**Screening of crystals that contain boron for a given minimum direct gap**

The search covers 11 crystals that contain boron. Minimum direct gap is calculated successively with r2SCAN0 in VASP until a value within 0.100 eV of 5.184 eV is found. Crystal structures were relaxed with PBE before these calculations. The candidates and their known mean atomic mass:

```json
[
  {"candidate": "In3BN4", "structure": "Cmc2_1", "mean atomic mass (u)": 51.4},
  {"candidate": "BP", "structure": "wurtzite", "mean atomic mass (u)": 20.9},
  {"candidate": "AlBN2", "structure": "P-6m2", "mean atomic mass (u)": 16.5},
  {"candidate": "ScGa2BN4", "structure": "Pm", "mean atomic mass (u)": 31.4},
  {"candidate": "YGa2BN4", "structure": "Pm", "mean atomic mass (u)": 36.9},
  {"candidate": "Al3BN4", "structure": "Cmc2_1", "mean atomic mass (u)": 18.5},
  {"candidate": "NbBO4", "structure": "I4_1/amd", "mean atomic mass (u)": 28.0},
  {"candidate": "Sc3BN4", "structure": "Cmc2_1", "mean atomic mass (u)": 25.2},
  {"candidate": "GaBAs2", "structure": "R3m", "mean atomic mass (u)": 57.6},
  {"candidate": "Al2B3Sb5", "structure": "I-4m2", "mean atomic mass (u)": 69.5},
  {"candidate": "B3SbP2", "structure": "Imm2", "mean atomic mass (u)": 36.0}
]
```

Among crystals that contain boron, a higher mean atomic mass has mostly gone with a smaller minimum direct gap in earlier results, and the search uses this.

First calculated: In3BN4, with a minimum direct gap of 2.052 eV. Since the value is below the target, Al3BN4 is chosen for its lower mean atomic mass (18.5 u). Result: 6.292 eV. Linear estimate from the last two results: mean atomic mass ≈ 27.1 u. Nearest remaining candidate: NbBO4 (28.0 u), result 5.176 eV. The crystal sought has been found, after three runs.